Searching films with (110) faces that contain oxygen for a wanted electron affinity

Suppose we want a crystal with an electron affinity of 3.6 eV, give or take 0.2 eV, among 14 films with (110) faces that contain oxygen. We calculate the electron affinity of the candidates one by one with HSE06, using VASP. Before these calculations, the structures had been relaxed with another method, r2SCAN. We begin with what earlier calculations tell us: the band gap of every candidate, shown in the table below.

```
candidate      crystal structure    film  band gap (eV)
LaBiTe2O(110)             P4/nmm   8.5 Å           0.91
MgZnO2(110)               P4/mmm   8.5 Å           2.87
NiAsO4(110)               I4_1md  13.2 Å           1.27
K2O(110)            antifluorite   6.7 Å           1.89
V2Zn2O7(110)                C2/m  10.1 Å           3.84
PbO2(110)                 rutile  10.6 Å           0.68
AuO(110)                  P2_1/c  10.9 Å           0.52
GeO2(110)                 rutile  15.6 Å           3.35
ScAsO4(110)             I4_1/amd   9.5 Å           5.32
LaVO4(110)              I4_1/amd  10.5 Å           4.41
ThSiO4(110)             I4_1/amd   5.0 Å           5.35
TiO2(110)                 rutile   6.5 Å           3.94
SnSiO4(110)               C222_1  15.4 Å           4.41
Ag2O3(110)                  Fdd2  16.2 Å           0.90
```

Earlier results for films with (110) faces that contain oxygen show that those with a larger band gap mostly have a smaller electron affinity. We used this to guide our choice of candidates. First we calculate Ag2O3(110), which gives 6.1 eV. We need to bring the value down, so the next crystal should have a larger band gap. We pick GeO2(110) (3.35 eV) and get 5.7 eV. That is too high. The next candidate should have a larger band gap, so we choose ScAsO4(110), with 5.32 eV, and obtain 3.7 eV. This crystal is therefore the one we set out to find, with 3.6 eV as the target, and no further candidates needed checking.